Among 9 crystals with the half-Heusler structure, we seek one with a Debye temperature of 160.67 K within 8.00 K. The Debye temperature is calculated for one candidate at a time with SevenNet-l3i5 in SevenNet 0.13.0. Earlier calculations provide the mean nearest-neighbour distance for every candidate, as summarised in the following table.

```
candidate  mean nearest-neighbour distance (Å)
VRuSi                                     2.46
VNiSb                                     2.56
CuPtSb                                    2.65
VCoSi                                     2.36
HfNiGe                                    2.55
ThNiSn                                    2.85
ZrPtGe                                    2.69
AlCoNi                                    2.35
VFeSb                                     2.51
```

Earlier results for crystals with the half-Heusler structure show that those with a larger mean nearest-neighbour distance mostly have a lower Debye temperature. This tendency guides the choice of candidates. We begin with CuPtSb, for which the Debye temperature comes out as 76.16 K. The result being too low, the search proceeds to VRuSi, whose mean nearest-neighbour distance of 2.46 Å is smaller. It returns 359.58 K. A linear estimate from the two most recent results suggests a mean nearest-neighbour distance of approximately 2.59 Å. The nearest remaining candidate is VNiSb, with 2.56 Å, which yields 309.00 K. After three runs, no crystal satisfying the criterion was identified. The closest result is 76.16 K for CuPtSb. According to the guiding rule and the data collected, the sought crystal should exhibit a mean nearest-neighbour distance between 2.56 Å and 2.65 Å, and none of the candidates not yet examined lies there.